Locating a target density for V3Co (Pm-3n) by varying the biaxial strain in the (110) plane

Calculations with LAMMPS, using MEAM, are employed to determine the biaxial strain in the (110) plane at which the density of V3Co (Pm-3n) equals 6.967 g/cm³ to within 0.020 g/cm³. Calculations are, however, available only at -2, -1, 0, +1 and +2 %, so the answer must be drawn from these settings alone.

The calculation at 0 % returns 6.803 g/cm³. It is known that stretching a crystal usually lowers its density. As the result obtained so far is too low, the search moves accordingly to -2 %, where the value is 6.957 g/cm³. This falls within the tolerance, and the search concludes after two runs.